To find which of 12 crystals that contain germanium had a density of 6.523 g/cm³ (tolerance 0.090 g/cm³), I calculated the density candidate by candidate using CP2K 2026.2 with LDA. I already had the mean atomic mass for all candidates:

| candidate | structure | mean atomic mass (u) |
|---|---|---|
| CoNiSi2Ge2 | R-3m | 53.2 |
| SiGe5Sn2 | I-42m | 78.6 |
| CdGeAs2 | I-42d | 83.7 |
| Si5Ge2SnC4 | R3 | 37.7 |
| Si5Ge2Sn3 | R3m | 64.2 |
| GeTe2 | CdI2 type | 109.3 |
| GePb3 | C2/m | 173.6 |
| Ge2As2Te5 | P-3m1 | 103.7 |
| Ge3Sn | P2_1/m | 84.1 |
| Si9Ge | I-4 | 32.5 |
| Si3Ge6SnPb2 | P31m | 87.8 |
| GePbAs2 | R3m | 107.4 |

Earlier results for crystals that contain germanium showed that those with a higher mean atomic mass mostly had a higher density, so I used that to guide the choice. My first pick was GeTe2, with a result of 6.799 g/cm³. Too high, so I moved to a lower mean atomic mass and tried Ge2As2Te5, whose mean atomic mass is 103.7 u. The result was 6.508 g/cm³. Since that was close enough to 6.523 g/cm³, this crystal was the one sought.